Which of 13 sheets that contain gallium has a band gap of 1.732 eV, within 0.100 eV? I calculated the band gap with r2SCAN in the unnamed plane-wave code, one candidate at a time. For each candidate, the mean nearest-neighbour distance is known from earlier calculations. Here are the values.

```
candidate      mean nearest-neighbour distance (Å)
Ga6Te2Se3S                                   2.448
AlGaTeSe                                     2.516
Ga2TeSe                                      2.504
Al2GaIn3Se6                                  2.547
Ga3Tl3Te3Se2S                                2.610
GaIn3Te2SeS                                  2.586
GaN                                          1.837
Ga6Se5S                                      2.425
ZnGa2Se4                                     2.410
GaGeSbTe4                                    2.865
AlGa5Se3S3                                   2.387
Ga2Sb4Te9                                    2.857
GaAlN2                                       1.803
```

Earlier results offer a useful hint for sheets that contain gallium. Those with a larger mean nearest-neighbour distance mostly have a smaller band gap, so I chose with that in mind.

I started with AlGaTeSe, which gives 2.172 eV.

The value is too high, so the next candidate has a larger mean nearest-neighbour distance: Ga3Tl3Te3Se2S, at 2.610 Å, giving 0.000 eV.

A linear estimate points to a mean nearest-neighbour distance of roughly 2.535 Å. Among the remaining crystals, Al2GaIn3Se6 is closest at 2.547 Å, and its result is 2.231 eV.

Since the value is too high, I chose GaIn3Te2SeS, with a mean nearest-neighbour distance of 2.586 Å, which is larger. The result is 1.748 eV.

That value is what I was looking for, so the search ends with this crystal.